Screening crystals of space group P-3m1 by mean nearest-neighbour distance

Which of 13 crystals of space group P-3m1 has a mean nearest-neighbour distance of 2.10 Å, within 0.05 Å? We calculate the mean nearest-neighbour distance for one candidate at a time, using LDA in CP2K.

The following table lists the mean atomic mass of the candidates, which is already known.

| candidate | mean atomic mass (u) |
|---|---|
| Mg3Se2S | 44 |
| CaMg2Bi2 | 101 |
| Cd5HgSe6 | 103 |
| CaMg2S3 | 31 |
| Mg2ZnO3 | 27 |
| AlBN2 | 16 |
| ZrMoN2 | 54 |
| CaH2O2 | 15 |
| SiGe2 | 58 |
| Ga2Ge2O5 | 41 |
| AlSb2P3 | 61 |
| Al2Ge2S5 | 40 |
| YSc2N3 | 37 |

The choice was guided by earlier results for crystals of space group P-3m1. In that group, those with a higher mean atomic mass mostly have a larger mean nearest-neighbour distance.

1. The search begins with SiGe2. Its mean nearest-neighbour distance is 2.37 Å.
2. This is too high. So we pick a crystal with a lower mean atomic mass: Ga2Ge2O5, with 41 u. It gives 2.10 Å.

This is within the tolerance of the target. So this is the crystal we were looking for.